At which share of Hf replaced by Zr does the lattice parameter c of HfO2 (P2_1/c) reach 5.2948 Å, within 0.0010 Å? Calculations with r2SCAN in the unnamed plane-wave code answer this. The possible settings are 0, 25, 50 and 75 %. Values between them were not calculated.

The search starts at 50 %. This gives 5.3124 Å. The value is too high. With only one run, the direction is unclear. A run at 0 % gives 5.2950 Å. This is close enough to the target. The search took two runs in all.